# Which of the crystals that contain tin comes closest to the wanted Debye temperature

Which of 12 crystals that contain tin has a Debye temperature of 295.00 K, within 20.00 K? The Debye temperature is calculated with PET-OMat-S in UPET 0.3.1, one candidate at a time.

For each candidate, the mean nearest-neighbour distance is already available from previous calculations.

```
candidate,mean nearest-neighbour distance (Å)
Ge6SnPbTe8 (Cm),2.87
SiGeSn3 (Pm),2.63
Si4Sn (C2/m),2.40
Mg2GeSnO6 (R3),1.98
FeRu2Sn (Heusler),2.70
NiAg2Sn (Pmn2_1),2.79
Si4GeSn3 (P2),2.51
ZrHfSn2O8 (Pm),2.00
NbV2SnO8 (Immm),2.00
Cd2GeSnAs4 (Aem2),2.56
Si4GeSn5 (Imm2),2.57
V2SnPbH2 (Pmm2),2.21
```

In earlier results for crystals that contain tin, the mean nearest-neighbour distance and the Debye temperature mostly move in opposite directions: a larger mean nearest-neighbour distance comes with a lower Debye temperature. The search uses this. The calculation for NiAg2Sn, the first candidate, yields 184.46 K. This is too low, so a crystal with a smaller mean nearest-neighbour distance is next: Cd2GeSnAs4, with 2.56 Å. It gives 222.38 K. A linear estimate places the target at a mean nearest-neighbour distance of about 2.12 Å. Among those not yet calculated, V2SnPbH2 comes closest with 2.21 Å. It yields 286.50 K. The search is complete. This crystal is the one that was looked for.